## Strain along [001] under uniaxial stress required for a given mean nearest-neighbour distance in La2Sn2O7 (Fd-3m)

For La2Sn2O7 (Fd-3m), the strain along [001] under uniaxial stress is varied until the mean nearest-neighbour distance comes to 2.1517 Å within 0.0004 Å. Method: revTPSS, program: VASP 6.6.1. Calculations can be carried out at -3, -2, -1 and 0 % and at no other settings.

Starting at −3 %, a value of 2.1490 Å is found.

Because stretching a crystal usually moves its atoms apart, and the value obtained so far is too low, the search was moved to −2 %. This run gave 2.1517 Å.

The value is within the tolerance, and the search was stopped here, after two runs.